How we picked a crystal by its band gap from crystals of space group P6_3mc that contain oxygen

Among 8 crystals of space group P6_3mc that contain oxygen, we looked for a crystal whose band gap came to 1.9 eV, to within 0.1 eV, running PBE in GPAW 26.7.0 for one candidate at a time.

Here is the volume per atom for each candidate, as known from earlier calculations.

| candidate | volume per atom (Å³) |
|---|---|
| SiGe6O8 | 16.87 |
| ScAlCO | 11.78 |
| AlInCO | 12.63 |
| AlGaCO | 10.91 |
| Mg6SiO8 | 14.83 |
| HfSiO4 | 23.76 |
| MgZn2O3 | 12.29 |
| AlTlCO | 13.76 |

Earlier work on crystals of space group P6_3mc that contain oxygen had shown that a larger volume per atom mostly meant a larger band gap, so we chose accordingly. Our first calculation was for HfSiO4 and gave a band gap of 4.8 eV. With the result above the target, we chose Mg6SiO8, which had a smaller volume per atom at 14.83 Å³, and got 0.9 eV. Going by a straight line through the two latest results, we wanted a volume per atom near 17.12 Å³. That pointed to SiGe6O8, with 16.87 Å³, which gave 2.8 eV. So this is where the search ended. From the results so far and the rule we followed, the crystal we wanted should have had a volume per atom between 14.83 Å³ and 16.87 Å³, but none of the untried candidates fell in that range. The closest we got was SiGe6O8, at 2.8 eV, and that was after three runs.